**Adjustment of the biaxial strain in the (0001) plane for a chosen minimum direct gap of SiC (P6_3mc)**

The question here is at which biaxial strain in the (0001) plane the minimum direct gap of SiC (P6_3mc) reaches 3.238 eV, within 0.005 eV. I answered it with PBE calculations in FLEUR. Only a fixed set of settings could be run, namely -2.4, -1.6, -0.8 and 0 %.

At 0 %, the first calculation yielded 3.342 eV. Since the first result, taken at the outermost setting, was too high, only one direction was left to explore. The next run used -1.6 % and returned 3.281 eV. A straight line through the last two runs reaches the target at about -2.73 %. The nearest available setting is -2.4 %, and it gave 3.237 eV. With this value inside the tolerance, I ended the search, having made three runs.